# Search over the volume per atom for a target pressure of InP (zinc blende)

We searched for the volume per atom that brought the pressure of InP (zinc blende) to 2.9 GPa, within 0.1 GPa, using revPBE+D4 calculations performed with the unnamed plane-wave code. The grid of settings comprised 24.428, 24.937, 25.29 and 25.446 Å³ only.

At 25.29 Å³, the initial calculation yielded 0.4 GPa.

The value obtained so far was too low. Since a smaller volume means a higher pressure, the next run used 24.937 Å³, which gave 1.4 GPa.

From the last two points, a linear estimate put the target at roughly 24.41 Å³. The closest setting, 24.428 Å³, was used next and gave 2.9 GPa.

This lay close enough to the target of 2.9 GPa, and the search stopped after three runs.